We want to find the biaxial strain in the (11-20) plane that brings the volume per atom of Zr3HfC3N (R3m) to 12.88 Å³, within 0.02 Å³. The volume per atom is calculated with PET-OMat-S, using UPET 0.3.1. Calculations can be run only at the following settings: -0.8, 0, +0.8 and +1.6 %.

We start at 0 %, which gives 12.73 Å³.

So far the result is too low. It is known that stretching a crystal usually gives it more volume, and this points to +0.8 % as the next setting. That run gives 12.88 Å³.

With this result inside the tolerance, the search for 12.88 Å³ is complete after two runs.